Our goal here is a lattice parameter a of 3.47 Å for LiC (Immm), within 0.01 Å. We vary the pressure and calculate each setting with PBEsol in GPAW. We can only run calculations at 0, 2, 4 and 8 GPa, so those are the settings we have to work with.

We start at 0 GPa and get 3.59 Å.

Right now we are too high. Here the physics helps: pressure usually shortens the lattice parameters. That points us to 4 GPa, which gives 3.47 Å. With 3.47 Å at 4 GPa, we meet the target of 3.47 Å and stop.